# The share of As replaced by N needed for a target lattice parameter a in GaAs (zinc blende)

We want the share of As replaced by N at which GaAs (zinc blende) has a lattice parameter a of 5.1005 Å, to within 0.0600 Å. To find it we run PET-MAD-S 1.6 in UPET 0.3.1 at several settings. Runs are possible only at 0, 25, 50, 75 and 100 %.

We start at 25 % and get 5.3776 Å. Too high, but one point says nothing about the direction. A second run at 50 % gives 5.0925 Å. This is within the tolerance, and the search is complete after two runs.